### Finding the biaxial strain in the (001) plane at which MgZn3O4 (Cm) reaches a given density

Which biaxial strain in the (001) plane gives MgZn3O4 (Cm) a density of 4.89 g/cm³, to within 0.01 g/cm³? Calculations with rigid-ion Morse in LAMMPS 22 Jul 2025 are used to find out. Consider only 0, +1.5, +3 and +4.5 %, since runs at any other setting are not possible here.

The first run, at +3 %, gives 4.93 g/cm³.

With the value too high, the next setting is chosen on the side indicated by the fact that stretching a crystal usually lowers its density. This is +4.5 %, and the result is 4.89 g/cm³. The result is within the tolerance of the target value, so no further run is needed. The search took two runs.